**The pressure at which AlBPN (P3m1) reaches the wanted lattice thermal conductivity at 300 K**

You wanted to know what pressure brings the lattice thermal conductivity at 300 K of AlBPN (P3m1) to 229.7 W/(m K), give or take 2.0 W/(m K). I ran PBEsol calculations in GPAW to find out. I should mention that I'm limited to 0, 2, 4 and 8 GPa, and runs at any other setting aren't possible.

The first run, at 0 GPa, gave 193.2 W/(m K).

The first run used a setting at one end of the range, and its result was too low. That leaves only the settings on one side, so I tried 2 GPa next, which gave 203.6 W/(m K).

A straight line through the last two runs reaches the target at about 7.0 GPa. The nearest available setting is 8 GPa, which gave 228.4 W/(m K).

That falls within the tolerance, so no further runs were needed.